### A target work function among films that contain copper

One at a time, 13 films that contain copper are calculated with PBEsol in the unnamed plane-wave code until one gives a work function of 4.69 eV within 0.05 eV. Earlier calculations give the mean nearest-neighbour distance of each candidate, as listed below.

```
candidate      crystal structure                    film  mean nearest-neighbour distance (Å)
Cu3Sn(001)                  Pmmn                   9.6 Å                                 2.56
VCoCu(010)                  Imm2                   7.0 Å                                 2.41
CoCu2(100)                  C2/m                  18.4 Å                                 2.45
Cu2Ag3(101)               P4/nmm                   8.4 Å                                 2.61
CoCu5Pt(010)                  Cm                   5.2 Å                                 2.40
YCu2(100)                   Imma                   4.2 Å                                 2.55
Zn2NiCu(110)                Pmmm                   4.2 Å                                 2.47
ScCuSb(101)                    –  7 Å, Cu at the surface                                 2.60
Cu2AuSn3(110)               C2/m                  12.4 Å                                 2.61
YCu(110)               CsCl type                  12.1 Å                                 2.86
Cu5Au2(110)                    –  9 Å, Au at the surface                                 2.51
AlCu(100)                   C2/m                   8.8 Å                                 2.45
CuAsS(001)                  Pnma                  10.7 Å                                 2.21
```

Within films that contain copper, previous results link a larger mean nearest-neighbour distance mostly to a smaller work function. The next candidate is chosen with this in mind.

Starting with Cu3Sn(001) yields 4.42 eV.

A smaller mean nearest-neighbour distance is needed, and Zn2NiCu(110) (2.47 Å) is calculated next, returning 4.67 eV.

Since this agrees with the target of 4.69 eV, the search ends with this crystal.